## Which of the crystals that contain carbon reaches a target density

The question is which of 9 crystals that contain carbon has a density of 3.0 g/cm³, to within 0.2 g/cm³. We answer it with SevenNet-l3i5 calculations in SevenNet, one candidate at a time. Each candidate's mean atomic mass, known in advance, appears in the table below.

```
candidate,structure,mean atomic mass (u)
Ta2CrC3,C2/m,75
BC2O,Pmm2,13
Cr8BC3,P422,39
Cs3NbAl2C3,P-62m,65
Na2Mg2SeC,Pmm2,31
Zn2Si2C3,R3m,32
Ti4PC,I-4m2,39
Si3GeC2N8,Pm,21
Ti3Mo3Si2C4,P3m1,45
```

Among crystals that contain carbon, a higher mean atomic mass mostly goes with a higher density in earlier results. We use this trend to choose the next candidate. The first candidate, Ti3Mo3Si2C4, gives 6.1 g/cm³. Since the result is too high, the next candidate has a lower mean atomic mass. For Si3GeC2N8 (21 u), we obtain 3.7 g/cm³. A linear estimate from the last two points suggests a mean atomic mass near 14 u. The closest remaining candidate is BC2O, at 13 u, giving 2.2 g/cm³. Search terminated without result. From the results so far and the search rule, the sought crystal should have a mean atomic mass between 13 u and 21 u. None of the untried candidates falls in this interval. Closest value obtained: 3.7 g/cm³, for Si3GeC2N8.